### Search of crystals with the half-Heusler structure for a wanted density

The question was which of 9 crystals with the half-Heusler structure has a density of 12.78 g/cm³, within 0.40 g/cm³. The density was calculated with MS2 in GPAW, for one candidate at a time. For each candidate, the mean atomic mass, which was known beforehand, is given in the following table.

```
candidate,mean atomic mass (u)
TaAlPt,134.34
LiTlC,74.44
LiGaC,29.56
LiAlC,15.31
LiInC,44.59
LiMgAs,35.39
TaTlPt,193.47
TiGaAu,104.85
TaPtSi,134.71
```

Among crystals with the half-Heusler structure, earlier results indicate that the density is mostly higher where the mean atomic mass is higher. This served as a guide in the search.

1. The first candidate taken was LiGaC, and its density came out as 4.75 g/cm³.
2. Too low, so the search moved to a higher mean atomic mass, choosing TaPtSi at 134.71 u. It gave 12.77 g/cm³.

The tolerance is met, so this is the crystal that was being looked for.